To find out at which biaxial strain in the (0001) plane the elastic constant C11 of YScGaN3 (P3m1) equals 399.1 GPa to within 3.0 GPa, a series of PBEsol calculations was run in Quantum ESPRESSO 7.5. Only the settings -2.25, -1.5, -0.75 and 0 % were available for the runs.

The first run, at -1.5 %, gives 382.9 GPa. Because the value is too low and the direction is not yet known, the next run was made at -2.25 %, and it gives 400.1 GPa. This is close enough to the target of 399.1 GPa, so the search ended after two runs.